The task is to pick, from 13 crystals of space group C2, the one whose effective hole mass is 1.593 mₑ within 0.100 mₑ. We work through the candidates one by one, using PBEsol in VASP.

From earlier calculations, we already know the band gap of each candidate. They are listed here.

| candidate | band gap (eV) |
|---|---|
| Lu4S5O | 2.19 |
| Ge3SnO7 | 1.34 |
| MgZn4CdSe6 | 1.23 |
| Cd2Si2SbAs3 | 0.32 |
| Zn6TeSe3S2 | 1.28 |
| MgCdAs2O7 | 2.23 |
| YAl2Ga2InN6 | 1.44 |
| Zn6Te2Se3S | 1.11 |
| MgZnAs2O7 | 2.40 |
| SiS2 | 2.21 |
| YSc2Ga3N6 | 1.35 |
| WSnO5 | 2.30 |
| CsRbTiI3Br3 | 0.68 |

Among crystals of space group C2, earlier results show that the effective hole mass is mostly larger when the band gap is larger. This guides our choice of candidate.

To begin, we take Cd2Si2SbAs3, which gives 0.071 mₑ. The result is below the target. Following the rule of thumb, we move to a larger band gap and choose Zn6TeSe3S2 (1.28 eV), which gives 0.258 mₑ. Too low. The next candidate should have a larger band gap, so we take Lu4S5O, at 2.19 eV, and get 0.938 mₑ. Since the value falls short, we look for a larger band gap. MgZnAs2O7 has 2.40 eV, and its result is 3.422 mₑ. A linear estimate from the last two results suggests a band gap of about 2.25 eV. Among the crystals still left, MgCdAs2O7 is nearest, at 2.23 eV. Its result is 2.277 mₑ. If the band gap and the result were linked by a straight line, the target would sit at about 2.13 eV. We choose SiS2, whose band gap of 2.21 eV is closest, and get 1.480 mₑ. The search is now finished, and it has not found the crystal we were after. From the rule behind the search and the values computed so far, the band gap should fall between 2.21 eV and 2.23 eV. Checking the remaining candidates shows that none of them is in this range. The nearest result came from SiS2, at 1.480 mₑ.